The task is to find the biaxial strain in the (001) plane at which the mean nearest-neighbour distance of SiGe2 (I-4m2) reaches 2.3950 Å, within 0.0010 Å. We answer it with LDA calculations in VASP. Calculations are available only at -1, 0, +1 and +2 %, so the answer has to be chosen from among these settings.

The first run, at +1 %, gives 2.4140 Å.

As the value we have is too high, we use the fact that stretching a crystal usually moves its atoms apart to decide where to go next. This points to -1 %, for which the calculation gives 2.3943 Å.

That is close enough to the target, and the search is complete after two runs.